## Setting the density of Si (P6_3/mmc) through the biaxial strain in the (10-10) plane

For Si (P6_3/mmc), the aim is to find the biaxial strain in the (10-10) plane at which the density becomes 2.433 g/cm³, within 0.010 g/cm³. This was done with modified Tersoff, using LAMMPS. Keep in mind that we can run it at -3, -1.5, 0, +1.5 and +3 %, and at no other setting.

The first run was at +3 %, with a result of 2.230 g/cm³. Up to now the value is too low. It is known that stretching a crystal usually lowers its density. Following that, the search moves on to +1.5 %, where the result is 2.276 g/cm³.

The linear estimate from the two latest runs is about -3.6 %. At -3 %, the nearest setting available, the result was 2.431 g/cm³. This result is close enough to 2.433 g/cm³, so no further runs are needed. The search took three runs in total.